Crystals that contain oxygen: selection of a candidate by band gap

Which of 11 crystals that contain oxygen has a band gap of 2.03 eV, to within 0.08 eV? To answer this, candidates are calculated one after another with vdW-DF-cx in SIESTA 5.4.2. The geometries were taken from an earlier relaxation with PBE+D3(BJ).

Known values of the mean atomic mass are listed for each candidate in the table below.

| candidate | structure | mean atomic mass (u) |
|---|---|---|
| TiAl2PbO6 | P-3m1 | 40.50 |
| ZrGePb2O6 | Amm2 | 67.42 |
| CdSnO2 | P4mm | 65.78 |
| NbWO4 | P-6m2 | 56.79 |
| SrZrBr2O2 | P4mm | 61.77 |
| Ga2CdSnO6 | P-3m1 | 46.66 |
| MgSnO2 | P4mm | 43.75 |
| ZrZnBr2O2 | P4mm | 58.07 |
| ZnSnO2 | P4mm | 54.02 |
| HfGa2CdO6 | P-3m1 | 52.63 |
| CuSnO2 | P4mm | 53.56 |

Since earlier results for crystals that contain oxygen show a larger band gap mostly where the mean atomic mass is higher, the candidates are chosen with this in view. Starting with Ga2CdSnO6, one obtains a band gap of 0.00 eV. The value is below the target. A higher mean atomic mass is therefore sought, and CdSnO2 (65.78 u) is calculated next, giving 0.48 eV. As the result falls short of the target, the next candidate should have a higher mean atomic mass. ZrGePb2O6, at 67.42 u, is chosen and yields 2.06 eV. The search among the crystals is therefore complete, with this crystal meeting the target of 2.03 eV.